**Progress report: searching crystals that contain gallium for a chosen estimated Vickers hardness**

Among 9 crystals that contain gallium, we want one with an estimated Vickers hardness of 7.3 GPa, accepting a deviation of up to 0.4 GPa. The candidates are run one by one with LDA in Quantum ESPRESSO 7.5.

We start from the formation energy of each candidate, which earlier calculations provide:

```
candidate           formation energy (eV/atom)
GaN (zinc blende)                      -0.7850
Ga2BP3 (P3m1)                          -0.2022
Ga3As2P (I-4m2)                        -0.3375
GaSb (zinc blende)                     -0.1250
GaN (wurtzite)                         -0.7904
GaBP2 (P-4m2)                          -0.2135
Al5GaN6 (P31m)                         -1.5668
GaB2P3 (P3m1)                          -0.2081
GaP (zinc blende)                      -0.4154
```

Earlier results for crystals that contain gallium show that those with a higher formation energy mostly have a lower estimated Vickers hardness. We use this to guide the choice of candidates.

The first candidate is Al5GaN6, and its estimated Vickers hardness comes out as 18.4 GPa. The result is above the target, which points to a crystal with a higher formation energy. Next is GaP (-0.4154 eV/atom), giving 8.4 GPa. The last two results define a straight line that reaches the target at a formation energy of about -0.2887 eV/atom. Among those left, Ga3As2P is closest (-0.3375 eV/atom), and its result is 7.4 GPa. With this value inside the tolerance, the search is complete and this crystal is the answer.